We search 9 copper-doped crystals for a substitution energy of 1.0 eV, allowing 0.1 eV. The substitution energy of each candidate is computed separately with PET-OMat-S in UPET.

Known values of the distance to the site's neighbours, from earlier calculations, are as follows:

<table>
<tr><th>candidate</th><th>crystal structure</th><th>defect</th><th>mean distance to neighbours (Å)</th></tr>
<tr><td>Ni8Si3Ge5</td><td>Pm</td><td>Cu-doped, cell of 32 atoms</td><td>2.49</td></tr>
<tr><td>Ti2ZnCdO6</td><td>R3</td><td>Cu-doped, cell of 40 atoms</td><td>2.21</td></tr>
<tr><td>Sr3CrN3</td><td>P6_3/m</td><td>Cu-doped, cell of 28 atoms</td><td>2.06</td></tr>
<tr><td>Al7Co</td><td>P2/m</td><td>Cu-doped, cell of 32 atoms</td><td>2.80</td></tr>
<tr><td>MnS</td><td>R-3m</td><td>Cu-doped, cell of 28 atoms</td><td>2.50</td></tr>
<tr><td>MnZn</td><td>CsCl type</td><td>Cu-doped, cell of 32 atoms</td><td>2.58</td></tr>
<tr><td>NiPdSiGe</td><td>P2_1</td><td>Cu-doped, cell of 32 atoms</td><td>2.61</td></tr>
<tr><td>RuSb2</td><td>Pnnm</td><td>Cu-doped, cell of 24 atoms</td><td>2.69</td></tr>
<tr><td>Cr3Rh</td><td>Pm-3n</td><td>Cu-doped, cell of 32 atoms</td><td>2.55</td></tr>
</table>

In earlier results for copper-doped crystals, the distance to the site's neighbours and the substitution energy mostly moved in opposite directions, with a larger distance to the site's neighbours matching a lower substitution energy. This informs which candidate comes next. First, Cu-doped Al7Co: the result is −0.2 eV. The result falls short of the target. We move to a smaller distance to the site's neighbours and take Cu-doped MnS (2.50 Å), which yields 0.7 eV. The value is short of the target, so we pick Cu-doped Ni8Si3Ge5, whose distance to the site's neighbours is smaller at 2.49 Å. The calculation gives 1.0 eV. That meets the target of 1.0 eV within the tolerance. The search ends here, after three runs.